Among 16 crystals that contain tin, I searched for one with a Debye temperature of 214 K, within 10 K. The calculations used PBEsol in SIESTA, one candidate per run. For all candidates, the mean atomic mass is known beforehand:

| candidate | mean atomic mass (u) |
|---|---|
| InAuSn (half-Heusler) | 144 |
| CdSnAs2 (R-3m) | 95 |
| SrCaSn2O6 (P4/mmm) | 46 |
| SnSO (P2_13) | 56 |
| HfSnS4 (Imma) | 71 |
| Sn3As4 (P-43m) | 94 |
| Cd2SnS3 (P-3m1) | 73 |
| BaSnO3 (cubic perovskite) | 61 |
| Si2Sn (P3m1) | 58 |
| Ca3SnSe4 (Pm-3m) | 69 |
| SnPbSO2 (P4/mmm) | 78 |
| KSnP (P6_3mc) | 63 |
| Ge3Sn (P-4m2) | 84 |
| ScAuSn (half-Heusler) | 120 |
| Cd3SnS4 (Pm-3m) | 73 |
| SnPb2Se3 (P-3m1) | 128 |

Earlier results tell us something about crystals that contain tin. When the mean atomic mass is higher, the Debye temperature is mostly lower. I relied on that.

The search began with Ca3SnSe4. That gives 300 K.

The result is above the target. I moved to a crystal with a higher mean atomic mass, Sn3As4 with 94 u. It comes out at 221 K.

So this is the crystal that meets 214 K.